### Y2PCl3 (P4/mmm): density as a function of biaxial strain in the (100) plane

The question is at which biaxial strain in the (100) plane the density of Y2PCl3 (P4/mmm) reaches 3.570 g/cm³, within 0.020 g/cm³. Calculations with PBEsol in VASP answer it. Runs are available only at the following settings: -4.5, -3, -1.5 and 0 %.

A first calculation at 0 % yields 3.342 g/cm³. The value so far is too low. It is known that stretching a crystal usually lowers its density. The next setting is chosen on the side this points to. That setting is −1.5 %. It gives 3.436 g/cm³. A linear estimate from the last two runs puts the target near −3.6 %. The run is made at −3 %, the closest setting. The result is 3.533 g/cm³. The last step fell short. Going on to −4.5 % gives 3.635 g/cm³. No available setting meets the target of 3.570 g/cm³. The two neighbouring settings −4.5 % and −3 % bracket it. Both results fall outside the tolerance. The nearest is −3 %, which gives 3.533 g/cm³. Linear interpolation puts the target near −3.5 %.